There are 10 crystals of three elements to choose from. We want one whose transverse speed of sound is 2.060 km/s, to within 0.100 km/s. The transverse speed of sound is calculated for each candidate in turn, with UPET at the PET-OMat-S level. Earlier calculations give the volume per atom of each candidate. The table below lists them.

```
candidate  structure  volume per atom (Å³)
Cu2AgIr         Pmm2                 14.23
Mg3Ag2S4       P-43m                 22.71
MgScAg2      Heusler                 19.31
TiNbSi         P-62m                 16.00
Ti2SiC        Pmn2_1                 12.28
Si7Ge4C3         R3m                 16.36
CrWB8           C2/m                  8.06
Ni2Cu2Ru      I4/mmm                 11.90
CdCuS2          P3m1                 21.54
NbVC            P3m1                 12.63
```

The choice is guided by earlier results for crystals of three elements. They show that a larger volume per atom mostly comes with a lower transverse speed of sound.

The search begins with Ni2Cu2Ru, which gives 2.610 km/s. Too high. We move to a larger volume per atom and try Cu2AgIr (14.23 Å³). The result is 2.009 km/s. The result is close enough to the target. So this crystal is the one we wanted.